**Which of the crystals of space group P4/nmm has the wanted maximum atomic spin moment**

Which of 9 crystals of space group P4/nmm comes to a maximum atomic spin moment of 2.868 μB, give or take 0.060 μB? To find out, r2SCAN calculations in VASP are run for one candidate at a time. Values of the mean nearest-neighbour distance from earlier calculations are available for all candidates and are shown below.

| candidate | mean nearest-neighbour distance (Å) |
|---|---|
| LaMnPO | 2.41 |
| CoPdGe | 2.40 |
| Fe2Sb | 2.55 |
| KMnBi | 3.12 |
| CsMnBi | 3.21 |
| RbMnBi | 3.17 |
| CaFeSbF | 2.50 |
| NaMnBi | 3.00 |
| AlFe2Co4Si | 2.42 |

For crystals of space group P4/nmm, earlier calculations indicate that where the mean nearest-neighbour distance is larger, the maximum atomic spin moment is mostly larger as well. This trend steers the search. First to be calculated is RbMnBi, which comes out at 4.296 μB. As the result is too high, the search moves to a smaller mean nearest-neighbour distance and takes Fe2Sb (2.55 Å), which comes out at 2.853 μB. The result lies within the allowed deviation from the target, and this crystal ends the search.